Among 15 crystals of space group Fm-3m that contain tin, I looked for one with a mean nearest-neighbour distance of 2.5191 Å (within 0.0300 Å), calculating candidates one by one with LDA in VASP 6.6.1. The candidates and their known mean atomic masses are as follows.

| candidate | mean atomic mass (u) |
|---|---|
| BaCaSn2O6 | 51 |
| Sr2HfSnO6 | 57 |
| Sr2TiSnO6 | 44 |
| NaLaSn2O6 | 50 |
| Cs2SnCl6 | 66 |
| Rb2SnCl6 | 56 |
| Sr2ZrSnO6 | 48 |
| Fe3Sn | 72 |
| Ba2TiSnO6 | 54 |
| TiSn2BiO6 | 59 |
| Cu3Sn | 77 |
| Ba6GeSnO2 | 105 |
| K2SnCl6 | 46 |
| Ge3Sn | 84 |
| Ni3Sn | 74 |

Earlier results for crystals of space group Fm-3m that contain tin show that those with a higher mean atomic mass mostly also have a larger mean nearest-neighbour distance, and this is used to guide the choice of candidates.

The first candidate is Cu3Sn, with a calculated mean nearest-neighbour distance of 2.5969 Å.

The value is too high. Moving to a lower mean atomic mass, the next candidate was Fe3Sn, with 72 u, and it gave 2.5263 Å.

This crystal is accordingly the one that was being looked for, and no further candidates need to be examined.